Finding the thickness of a film with (110) faces at which ThCl4 (I4_1/amd) reaches the wanted mean nearest-neighbour distance

At which thickness of a film with (110) faces does the mean nearest-neighbour distance of ThCl4 (I4_1/amd) come to 2.7054 Å, within 0.0007 Å? We answer this with r2SCAN calculations in the unnamed plane-wave code. At present, runs can be done only at 9, 11.9, 14.9 and 17.9 Å.

Starting at 11.9 Å gives 2.6935 Å. Too low. One point gives no direction, so the second run is at 9 Å, giving 2.6905 Å. The last step moved away from the target. At 14.9 Å, on the other side, the result is 2.7010 Å. Still short of the target after a step in the right direction. The next run, at 17.9 Å, gives 2.7051 Å. This is within tolerance of the target, so the search ends.